Calculations with UPET at the PET-OMat-S level were used to find the strain along [001] under uniaxial stress for which the isotopically pure lattice thermal conductivity at 300 K of AlIn2N3 (I-4m2) lies within 0.20 W/(m K) of 63.78 W/(m K). I could run the calculations only at the following settings: 0, +1.2, +2.4 and +3.6 %.

I began at 0 %, which gave 66.09 W/(m K).

Since the first result, taken at the outermost setting, was too high, only one direction was left to explore. The next run used +1.2 % and returned 65.35 W/(m K).

According to a linear estimate, the target lies at about +3.7 %. The run at +3.6 %, as close to this as the settings allow, gave 62.32 W/(m K).

From a straight line through the previous two runs, I estimated about +2.4 %. The nearest setting available was +2.4 %, where the value came out as 63.88 W/(m K).

This is within the tolerance, so the search ended there after four runs.